**Thickness of a film with (010) faces as a route to a target density of states near the Fermi level in WMo (Cmmm)**

Calculations with PBEsol in GPAW 26.7.0 are used to find the thickness of a film with (010) faces at which WMo (Cmmm) has a density of states near the Fermi level of 0.89 states/eV per atom. A deviation of up to 0.01 states/eV per atom is accepted. The search is limited to the settings 4.4, 6.7, 8.9 and 11.1 Å, since runs are possible there and nowhere else.

The search starts at 4.4 Å. The result is 1.05 states/eV per atom. The result of the first run, taken at an end of the available settings, is too high. This leaves the settings on one side only. With 6.7 Å, the calculation gives 0.89 states/eV per atom. This result is close enough to the target, so no further run is needed.